Among 10 crystals of space group P-4m2, I look for one with a band gap of 1.5 eV, within 0.2 eV, calculating one candidate at a time with LDA (VWN) in FLEUR. I relaxed the crystal structures beforehand with PBEsol, a different method from the one behind these values.

Here is the known mean atomic mass of every candidate.

| candidate | mean atomic mass (u) |
|---|---|
| Zr3HfO8 | 48.3 |
| AlInP2 | 50.9 |
| In2SbAs | 106.6 |
| MnFeCo2Ni4 | 57.9 |
| Fe2Ni3Pt3 | 109.1 |
| ZnCdTe2 | 108.2 |
| Mn2Au3Ir3 | 159.7 |
| ZrHfO4 | 55.6 |
| GaInN2 | 53.1 |
| SiGeSn2 | 84.5 |

The choice follows a trend from earlier results for crystals of space group P-4m2: a higher mean atomic mass mostly comes with a smaller band gap.

MnFeCo2Ni4 goes first, at 0.0 eV. Too low, so I move to a lower mean atomic mass. Zr3HfO8 has 48.3 u and comes out at 4.0 eV. A straight line through the last two results puts the target at a mean atomic mass of about 54.3 u. Of the crystals left, GaInN2 comes nearest (53.1 u), and it gives 0.3 eV. Since the result lies below the target, I pick AlInP2, whose mean atomic mass is lower at 50.9 u. It gives 1.5 eV. This lies within the tolerance, so the search ends with this crystal after four runs.